The task was to find which of 10 crystals of three elements had a Debye temperature of 641.76 K, within 20.00 K. The Debye temperature was calculated with PET-MAD-S 1.6 in UPET for one candidate at a time. The mean atomic mass of each candidate was already known and is listed in the following table.

| candidate | structure | mean atomic mass (u) |
|---|---|---|
| TlCdAg2 | Pmm2 | 133.1 |
| Cu3SbTe4 | C2/m | 102.8 |
| TiInN2 | P4/nmm | 47.7 |
| Al3CuAg | P3m1 | 50.5 |
| TlPbI3 | Pnma | 158.5 |
| Sn5PbTe6 | C2/m | 130.5 |
| Nb3Al2W3 | Pmm2 | 110.5 |
| GaBP2 | Cm | 35.6 |
| NbW2Mo | Pm | 139.1 |
| Si2Ge3Sn | Cmc2_1 | 65.5 |

Earlier results showed a trend for crystals of three elements: those with a higher mean atomic mass mostly had a lower Debye temperature. This guided which candidate was tried.

The first calculation was for NbW2Mo, and the result was 338.60 K. Since the result was below the target, I moved to a lower mean atomic mass and took Si2Ge3Sn (65.5 u). This gave 353.67 K. The value was too low. The next candidate therefore had a lower mean atomic mass: GaBP2, with 35.6 u, which gave 627.92 K. This was the crystal that was being looked for, so the search ended.